The aim is to determine the pressure for which TiIr3O8 (C2/m) attains a lattice parameter b of 6.1813 Å, within a tolerance of 0.0020 Å. The calculations are carried out in UPET 0.3.1 with PET-OMAD-S. Calculations are available only at the following settings: 0, 2.5, 5 and 10 GPa.

The first run, at 0 GPa, gives 6.1967 Å.

So far the result is too high. It is known that pressure usually shortens the lattice parameters. The search therefore moves to 2.5 GPa, which yields 6.1866 Å.

Although the last step brought the value closer to the target, it was insufficient, and a run at 5 GPa, further along, follows. It yields 6.1772 Å.

The search ends without a setting that satisfies the tolerance. The results for 2.5 GPa and 5 GPa, which are adjacent among the available settings, bracket the target of 6.1813 Å, yet both fall outside the tolerance. The nearest result is 6.1772 Å, at 5 GPa. A straight line between the two points meets the target at approximately 3.9 GPa.

The following table records every run discussed here, in the sequence of execution.

```json
[
  {"pressure (GPa)": 0, "b (Å)": 6.1967},
  {"pressure (GPa)": 2.5, "b (Å)": 6.1866},
  {"pressure (GPa)": 5, "b (Å)": 6.1772}
]
```